## Solution: choosing the biaxial strain in the (001) plane that gives Si2GeSn3N8 (Pm) its wanted volume per atom

The task is to find the biaxial strain in the (001) plane at which Si2GeSn3N8 (Pm) has a volume per atom of 13.733 Å³, within 0.020 Å³. The runs use PBE in VASP. Results can be obtained for -2.25, -1.5, -0.75 and 0 %, and for no other settings.

Starting at 0 %, the result is 14.011 Å³. The value so far is too high. Since stretching a crystal usually gives it more volume, the next setting is -0.75 %, which gives 13.880 Å³.

Next comes -1.5 %, the available setting nearest to -1.59 %, where a straight line through the last two runs reaches the target. It gives 13.747 Å³. The search therefore ends here, after three runs, with a result close enough to 13.733 Å³.